Using SIESTA 5.4.2 and PBE, we sought the thickness of a film with (110) faces at which the net spin moment per atom of MnAl2Ni (P4/mmm) comes to 0.70 μB, with a tolerance of 0.01 μB. No setting other than 4, 5.9, 7.9 and 9.9 Å can be run.

The run at 9.9 Å comes first and gives 0.66 μB.

With the first run at an extreme setting and its value too low, the search can only continue to one side. 5.9 Å gives 0.77 μB.

The results at 5.9 Å and 9.9 Å enclose the target. At 7.9 Å, between them, we get 0.70 μB.

This lies close enough to the target of 0.70 μB, and the search is complete after three runs.